The question addressed here is at which biaxial strain in the (001) plane the volume per atom of AuSn2Pb2 (Ccc2) comes to 26.958 Å³ within 0.030 Å³. Calculations with PBEsol in VASP provide the answer. Runs can be carried out at -1, 0, +1 and +2 %, and at no other setting.

The search begins at 0 %, where the result is 26.636 Å³. It is known that stretching a crystal usually gives it more volume. As the result so far is too low, the search moves to +2 %, where the value is 26.976 Å³. The result therefore matches the target of 26.958 Å³ within the tolerance, and no further runs are needed.